Which of the films with (11-20) faces has the wanted ionisation energy

Goal: an ionisation energy of 5.521 eV, to within 0.070 eV. The candidates are 12 films with (11-20) faces. PBEsol calculations in VASP are run for one at a time. All structures come from an earlier relaxation with PBE. Earlier calculations give the band gap of each candidate. The table lists them.

| candidate | crystal structure | film | band gap (eV) |
|---|---|---|---|
| ZnHgO2(11-20) | P3m1 | 6.8 Å | 1.153 |
| Al2InN3(11-20) | – | 10 Å, In at the surface | 1.101 |
| SiC(11-20) | P-6m2 | 6.2 Å | 0.746 |
| BN(11-20) | wurtzite | 12.8 Å | 3.953 |
| AlInP2(11-20) | R3m | 8.1 Å | 1.438 |
| CdS(11-20) | wurtzite | 8.4 Å | 1.781 |
| Li3As(11-20) | P6/mmm | 6.8 Å | 0.634 |
| CuAgCl2(11-20) | P3m1 | 5.9 Å | 1.515 |
| ZnTe(11-20) | wurtzite | 4.4 Å | 2.688 |
| ZnS(11-20) | R3m | 7.7 Å | 2.485 |
| CdPbSeS(11-20) | R3m | 8.3 Å | 1.398 |
| Si3Ge(11-20) | P3m1 | 11.7 Å, H-capped | 1.050 |

We can use a trend here. Earlier results for films with (11-20) faces show that the ionisation energy is mostly higher where the band gap is larger. This points to the next candidate.

For ZnTe(11-20), the first candidate, the calculation gives 5.667 eV. That is too high. So a crystal with a smaller band gap comes next: ZnS(11-20), whose band gap is 2.485 eV. It gives 6.185 eV. For ZnS(11-20), the value went the wrong way. So band gap alone does not decide the result. We continue. Since the value is too high, we move to a smaller band gap and calculate CdS(11-20) (1.781 eV), which yields 6.149 eV. Above target, so the search turns to a smaller band gap. Si3Ge(11-20) has 1.050 eV and gives 4.529 eV. Next comes a linear estimate: a band gap of about 1.498 eV. That points to CuAgCl2(11-20), whose band gap is 1.515 eV. It gives 5.636 eV. By a straight line through the last two points, the target needs a band gap near 1.467 eV. AlInP2(11-20) is closest, at 1.438 eV, and gives 5.546 eV. With 5.546 eV, AlInP2(11-20) meets the target. In total, six runs were made.